### Finding a crystal of a chosen effective electron mass among crystals that contain potassium

Which of 11 crystals that contain potassium has an effective electron mass of 1.01 mₑ, within 0.03 mₑ? Candidates are calculated one after another with r2SCAN+rVV10, run in VASP 6.6.1. A separate PBE relaxation preceded these calculations.

Values of minimum direct gap from earlier calculations are given for each candidate in the table below.

| candidate | structure | minimum direct gap (eV) |
|---|---|---|
| KHf2BiO6 | Pmm2 | 3.65 |
| KSn2BiO6 | Amm2 | 2.34 |
| K3LuI6 | Fm-3m | 3.70 |
| KLaTi2O6 | Amm2 | 2.92 |
| KSn2BiO6 | Pmm2 | 2.42 |
| KNa2SbBr6 | P4/m | 1.01 |
| K2SeBr6 | Fm-3m | 2.22 |
| KNa2SbI6 | P4/m | 0.57 |
| K2SnBr6 | Fm-3m | 1.56 |
| KNa2SbCl6 | P4/m | 1.40 |
| K2TeBr6 | Fm-3m | 2.41 |

Earlier results for crystals that contain potassium show that those with a larger minimum direct gap mostly have a larger effective electron mass. This was used to guide the choice. The first candidate is KNa2SbI6, with an effective electron mass of 0.13 mₑ. Too low. Next comes KLaTi2O6, whose minimum direct gap is larger (2.92 eV). Result: 1.00 mₑ. The target of 1.01 mₑ is met by this crystal. The search is complete after two runs.